Minimum direct gap of CdSn5O6 (single layer) as a function of biaxial strain in its plane

Using GPAW with PBEsol, runs for CdSn5O6 (single layer) at different values of biaxial strain in its plane are made until the minimum direct gap comes within 0.010 eV of 1.663 eV. Available settings for the runs: -1.6, -0.8, 0, +0.8 and +1.6 %, and no others.

First run at 0 %: 1.590 eV. The value lies below the target. Since one run cannot tell which direction helps, a second is made at -1.6 %, with 1.449 eV. The target should fall at about +0.83 %, going by a straight line through the last two runs. +0.8 % is the nearest available choice and gives 1.667 eV. This meets the tolerance. Search finished.